The search concerns 12 crystals that contain niobium, and the goal is a maximum zone-centre phonon frequency without LO shift of 197.35 cm⁻¹, within 20.00 cm⁻¹. With GFN1-xTB in tblite 0.8.0, the candidates are calculated one at a time. For every candidate the mean nearest-neighbour distance is already known from earlier calculations. The table below collects these values.

```
candidate          mean nearest-neighbour distance (Å)
NbMoS4 (P2/m)                                    2.423
Nb7V (I4/mmm)                                    2.828
NbSi4Ge6Sn (C222)                                2.450
TiNbS4 (Cmmm)                                    2.357
NbW6 (C2/m)                                      2.766
NbRu3O8 (R-3)                                    1.985
NbWMo2Se8 (P3m1)                                 2.550
NbSi3Ge2C2 (Cm)                                  2.101
NbMo3Se8 (Pmm2)                                  2.558
NbMo3Se4S4 (P3m1)                                2.497
NbW2MoS8 (P-6m2)                                 2.428
NbSi3C4 (P-4m2)                                  1.941
```

Earlier results for crystals that contain niobium show that those with a larger mean nearest-neighbour distance mostly have a lower maximum zone-centre phonon frequency without LO shift. This trend guides the choice of candidates.

For NbSi3C4, the first candidate, the calculation gives 754.64 cm⁻¹.

Being too high, the value points to a larger mean nearest-neighbour distance. Accordingly, NbW6 (2.766 Å) is calculated next, giving 255.34 cm⁻¹.

Since the value exceeds the target, the search moves to Nb7V, whose mean nearest-neighbour distance of 2.828 Å is larger. Its result is 208.75 cm⁻¹.

With this result inside the tolerance, the search among the crystals stops here.